## Selecting from crystals of four elements by target maximum zone-centre phonon frequency without LO shift

This brief searches 17 crystals of four elements for a maximum zone-centre phonon frequency without LO shift of 243 cm⁻¹ within 20 cm⁻¹. Candidates are calculated one by one with PBEsol in the unnamed plane-wave code. Earlier calculations give the following bulk modulus for each candidate.

| candidate | bulk modulus (GPa) |
|---|---|
| Ba3In2Cl2O5 (I4/mmm) | 73.23 |
| AlIn2Sb2As (P3m1) | 48.77 |
| ZrNbMo2N4 (P4/mmm) | 323.17 |
| In6Sb3As2P (P3m1) | 49.15 |
| AlGaAg2S4 (I-4) | 73.56 |
| YAl2GaN4 (Pm) | 163.67 |
| HfTiPb2O6 (R3m) | 139.68 |
| ZnHgSeS (Pmm2) | 62.87 |
| Ta2NbAl12W (Pmmm) | 140.92 |
| HfTiPC (P4/mmm) | 180.19 |
| RbKNb2O6 (P4/mmm) | 189.03 |
| CaGaInTe4 (I-4) | 23.53 |
| Cd5HgSe3S3 (P3m1) | 56.07 |
| GaInBiAs (R3m) | 47.61 |
| LaCrSbO (P4/nmm) | 78.05 |
| AlGaSbAs (Pmm2) | 60.25 |
| TiAlCoCu (P4mm) | 160.90 |

In crystals of four elements, as earlier results show, a higher maximum zone-centre phonon frequency without LO shift mostly accompanies a higher bulk modulus. The search uses this as a guide. Candidate one is ZrNbMo2N4: 584 cm⁻¹. The last result is too high, so a crystal with a lower bulk modulus comes next: RbKNb2O6, at 189.03 GPa. It gives 823 cm⁻¹. Against the rule of thumb, RbKNb2O6 lands further from the target. The bulk modulus alone does not decide the outcome, and the search goes on. As the value is above the target, CaGaInTe4 is chosen next for its lower bulk modulus of 23.53 GPa. It yields 208 cm⁻¹. The straight line through the two latest results meets the target at a bulk modulus near 32.95 GPa. The next candidate, GaInBiAs (47.61 GPa), returns 234 cm⁻¹. This crystal is the one sought, and the search ends.